For 13 crystals of three elements, the question is which one reaches a density of 3.1 g/cm³ within 0.2 g/cm³. One candidate after another is calculated with PET-OMAD-S+D3(BJ), using UPET.

Each candidate's mean atomic mass, known beforehand, is given in the following table.

\begin{tabular}{lr}
\hline
candidate & mean atomic mass (u) \\
\hline
MgSiO3 (Pbcn) & 20 \\
MgSiN2 (R3m) & 20 \\
Ca2GeO4 (I4/mmm) & 31 \\
Ba2PbO4 (I4/mmm) & 78 \\
Si2GeN4 (P2\_1/m) & 26 \\
GaIn5Sb6 (P3m1) & 115 \\
Ga2SbAs (P-4m2) & 84 \\
TaVO5 (Pmn2\_1) & 45 \\
Si3GeO8 (Pmmm) & 24 \\
Si2PbC3 (P3m1) & 50 \\
Mg2Al2Se5 (P-3m1) & 55 \\
WSeS (P-6m2) & 98 \\
ScInN2 (P3m1) & 47 \\
\hline
\end{tabular}

Guided by earlier results for crystals of three elements, in which a higher mean atomic mass mostly came with a higher density, the search picks its candidates accordingly.

For the first candidate, ScInN2, the density comes out as 5.4 g/cm³.

Because the last result is too high, MgSiO3 is chosen next for its lower mean atomic mass, 20 u. It yields 3.1 g/cm³.

The result matches the target of 3.1 g/cm³ within the tolerance, so this is the crystal that was looked for.